The aim is to find, among 12 crystals that contain niobium, a crystal whose net spin moment per atom is 0.29 μB within 0.01 μB. We use LDA in FLEUR and calculate one candidate at a time. The structures used here come from an earlier relaxation with PBEsol.

For each candidate the density of states near the Fermi level is already known from earlier calculations:

\begin{tabular}{lrr}
\hline
candidate & structure & DOS within 0.2 eV of the Fermi level (states/eV per atom) \\
\hline
NbVO4 & Cmmm & 0.61 \\
Nb3Co3SiGe2 & P-62m & 0.93 \\
TiNbCu3 & I4mm & 0.68 \\
TiNbO4 & R-3m & 0.72 \\
Ba2NbFeO6 & P4/mmm & 0.27 \\
NbCoCu & Imma & 1.31 \\
NbVO4 & P-4m2 & 0.44 \\
Nb2FeRu & P4/mmm & 0.91 \\
NbCrN2 & P4/mmm & 0.46 \\
NbRuO4 & Cmmm & 0.69 \\
TiNbO4 & P-4m2 & 0.79 \\
Hf2Nb2CrN5 & I4/mmm & 0.45 \\
\hline
\end{tabular}

Earlier results for crystals that contain niobium show that those with a higher density of states near the Fermi level mostly have a smaller net spin moment per atom. This guides the choice of candidates. Our first choice is NbRuO4, with a result of 0.00 μB. This is too low, so we go to a crystal with a lower density of states near the Fermi level: Ba2NbFeO6, whose density of states near the Fermi level is 0.27 states/eV per atom. It gives 0.37 μB. A straight line through the last two points reaches the target at a density of states near the Fermi level near 0.36 states/eV per atom. The best match left is NbVO4 (P-4m2), with a density of states near the Fermi level of 0.44 states/eV per atom, which gives 0.33 μB. Linear estimation from the last two results points to a density of states near the Fermi level of about 0.61 states/eV per atom. Next is NbVO4 (Cmmm), closest at 0.61 states/eV per atom, giving 0.29 μB. The search ends here, since this crystal is the one sought.